# Finding a wanted ionisation energy among films with (110) faces

I sought, among 9 films with (110) faces, a crystal with an ionisation energy of 5.60 eV within 0.04 eV. The ionisation energy was computed with PBE+D3(BJ) in GPAW, one candidate at a time. The atomic positions and cell shapes are those obtained by an earlier relaxation with PBEsol. Earlier calculations provide the band gap of every candidate, and I collect them here.

| candidate | crystal structure | film | band gap (eV) |
|---|---|---|---|
| CsKS(110) | half-Heusler | 5.5 Å | 1.734 |
| AlN(110) | rock salt | 8.6 Å | 1.051 |
| Ga2AsP(110) | I-42d | 17.7 Å | 0.991 |
| KF(110) | rock salt | 20.6 Å | 4.712 |
| MgCdTe2(110) | I-42d | 9.1 Å | 2.034 |
| AlCuTe2(110) | I-42d | 8.5 Å | 0.863 |
| InP(110) | zinc blende | 12.5 Å | 1.132 |
| Zn3TeSe2(110) | – | 12 Å, Te at the surface | 1.442 |
| GaCuSe2(110) | I-42d | 4.0 Å | 1.935 |

To choose among the candidates, I rely on a trend seen in earlier results for films with (110) faces: where the band gap is larger, the ionisation energy is mostly higher as well.

A first calculation, for GaCuSe2(110), gives 5.55 eV. The result is below the target. Moving to a larger band gap, I took MgCdTe2(110), at 2.034 eV, which gives 5.59 eV. I thus arrive at MgCdTe2(110), whose value of 5.59 eV meets the target of 5.60 eV.